**Adjusting share of Zr replaced by Ti to reach a chosen lattice parameter a in ZrC (rock salt)**

The question addressed is which share of Zr replaced by Ti gives ZrC (rock salt) a lattice parameter a of 4.285 Å to within 0.020 Å. The answer comes from a series of PBEsol calculations in VASP 6.6.1. Runs are possible only at the following settings: 0, 25, 50, 75 and 100 %.

The first run, at 0 %, gives 4.671 Å. With the starting setting at the edge of what is available and its result above the target, the search can only proceed in one direction. It moves to 50 %, where the calculation returns 4.505 Å. Since the last change helped but fell short, the setting is pushed further to 75 %. The result there is 4.406 Å. Continuing in the same direction, which proved correct but insufficient, the run at 100 % yields 4.295 Å. The result is within the tolerance, so the workflow accepts it and stops the search.